The mean nearest-neighbour distance of ScIn2Cu3O6 (C2/m) as a function of strain along [100] under uniaxial stress: search for the target value

The strain along [100] under uniaxial stress at which the mean nearest-neighbour distance of ScIn2Cu3O6 (C2/m) reaches 1.9194 Å within 0.0007 Å is sought. It is determined by PBE calculations with VASP 6.6.1. Results can be obtained at -2.25, -1.5, -0.75 and 0 % and at no intermediate or additional settings.

The first run, at -1.5 %, gives 1.9237 Å. It is known that stretching a crystal usually moves its atoms apart. With the current value too high, -2.25 % was therefore chosen next, and 1.9196 Å was obtained. This is within the tolerance, and the search ends.